The aim is to find the strain along [1-100] under uniaxial stress at which V3B3N8 (P-6) has a mean nearest-neighbour distance of 1.631 Å, within 0.001 Å. Method: PET-MAD-S 1.6 in UPET. The search is limited to -4.5, -3, -1.5 and 0 %, as runs at other settings are not possible.

A run at -1.5 % yields 1.635 Å. So far the result is too high. Because stretching a crystal usually moves its atoms apart, the search moves to -3 %, which gives 1.631 Å. This is within the tolerance of the target, so the search ends.